The target is an in-plane stress of −0.543 GPa for In4SbAsP2 (P-4m2), with a tolerance of 0.100 GPa. The setting varied is biaxial strain in the (001) plane. Each run is a PBEsol calculation in VASP. Calculations can be run at -1.5, -0.75, +0.75 and +1.5 % and at no other settings.

At +1.5 %, the first result is 1.074 GPa. So far the result is too high. Since more stretching needs more tensile stress, the search moves to −0.75 %. The value there is −0.586 GPa. This lies close enough to the target of −0.543 GPa. The search stops after two runs. Interpolation between the runs puts an exact value of −0.543 GPa at about −0.692 %.